The aim was to find the strain along [010] under uniaxial stress that brings the transverse strain of FeCo7 (Cmm2) to 0.5 %, within 0.1 %. The calculations used PBE in VASP 6.6.1. Runs can be performed at -2, -1, +1 and +2 %, and at no other setting.

The initial run at −1 % resulted in 0.2 %.
So far the result is too low. It is known that a crystal that is stretched in one direction usually shrinks across it. The search therefore moves to −2 %. There the value is 0.5 %.
This lies within the tolerance of the target value. No further runs are needed.